**Reaching a set lattice parameter b in Hf5NbC6 (C2/m) by adjusting the share of Hf replaced by Al**

Which share of Hf replaced by Al brings the lattice parameter b of Hf5NbC6 (C2/m) to 9.3512 Å, give or take 0.0300 Å? The answer comes from MACE-MPA-0 calculations in MACE 0.3.16. Results are available for 0, 20, 60, 80 and 100 %, and nowhere in between.

First, at 20 %: 9.7385 Å. One run cannot show the direction, and this one came out too high. The next run, at 80 %, gives 9.3587 Å. Since this lies within the tolerance of the target, no further runs are needed.